# Search among crystals that contain strontium for a chosen volume per atom

The target is a volume per atom of 23.53 Å³, with a tolerance of 1.00 Å³. The candidates are 12 crystals that contain strontium. The volume per atom comes from LDA calculations in VASP 6.6.1, one crystal at a time.

Known values of mean atomic mass for the candidates:

```
candidate,structure,mean atomic mass (u)
SrSi,Cmcm,57.9
Sr3Mg,Fm-3m,71.8
SrAl4,I4/mmm,39.1
SrCd3,ReO3 type,106.2
Ba3Sr,Fm-3m,124.9
SrMg,CsCl type,56.0
Sr2Ti,CdI2 type,74.4
SrLi2SnS4,I-42m,43.6
SrSn2As2,R-3m,95.0
SrO,rock salt,51.8
SrCl2,fluorite,52.8
SrAlSi,P-6m2,47.6
```

Within crystals that contain strontium, the volume per atom is mostly larger where the mean atomic mass is higher. Earlier results show this trend. It guides which candidate comes next.

The first candidate is SrCd3. Its volume per atom comes out at 66.43 Å³. Above the target. The search turns to SrAl4, whose mean atomic mass is 39.1 u, a lower value. Its result is 21.16 Å³. A linear estimate from the last two results gives a mean atomic mass of about 42.6 u. The closest remaining candidate is SrLi2SnS4, at 43.6 u. The result is 20.84 Å³. The result for SrLi2SnS4 moved away from the target, against the rule of thumb. The mean atomic mass is not all that counts. To bring the value up we choose a higher mean atomic mass: SrAlSi has 47.6 u and gives 23.42 Å³. The crystal meets the target. No further candidates are needed.